Task: find the share of Pt replaced by Ir that gives Pt (fcc) an entropy at 298 K of 40.56 J/(K·mol of atoms), within 0.30 J/(K·mol of atoms). The answer comes from PBEsol calculations done in VASP. A run can be set up at 0, 25, 50, 75 and 100 %, but not at any other setting.

A first run at 100 % gives 35.04 J/(K·mol of atoms). An end setting was tried first, and the value it gave lies below the target. The remaining candidates are therefore all on one side. 75 % is next and yields 36.76 J/(K·mol of atoms). A straight line through the last two runs reaches the target at about 20 %. The nearest available setting is 25 %, which gives 39.34 J/(K·mol of atoms). A straight line through the last two points crosses the target at about 1 %. Of the available settings, 0 % is nearest. It gives 40.69 J/(K·mol of atoms). This is within the tolerance, and the search ends after four runs.